This page tracks a search among 13 crystals of four elements. The goal is a mean nearest-neighbour distance of 2.73 Å, give or take 0.03 Å. Candidates are calculated one by one with PBE0+SOC in the unnamed plane-wave code. The table below gives the known mean atomic mass of each candidate.

```
candidate	mean atomic mass (u)
Zn3Be2SeS4 (I-4m2)	42
HfTiZn2O6 (R3)	45
TiZn2SnO6 (R3)	39
TiZn2GeO6 (R3)	35
NaLuRhSb (F-43m)	106
AlGaIn2As4 (R3m)	78
AlGaIn2Sb4 (R3m)	102
LiLuRhSb (F-43m)	102
Zn3Hg2SeS4 (I-4m2)	80
AlGaIn2P4 (R3m)	56
AlGaIn2N4 (R3m)	48
Zn3Cd2SeS4 (I-4m2)	63
TiZn2PbO6 (R3)	48
```

For crystals of four elements, earlier results link mean atomic mass and mean nearest-neighbour distance. A higher mean atomic mass usually means a larger mean nearest-neighbour distance. The choice follows that link. We start with HfTiZn2O6. The result is 1.96 Å. Since the value is too low, we look for a higher mean atomic mass. AlGaIn2Sb4 has 102 u. It gives 2.71 Å. This is the crystal the search was after. It took two runs to find it.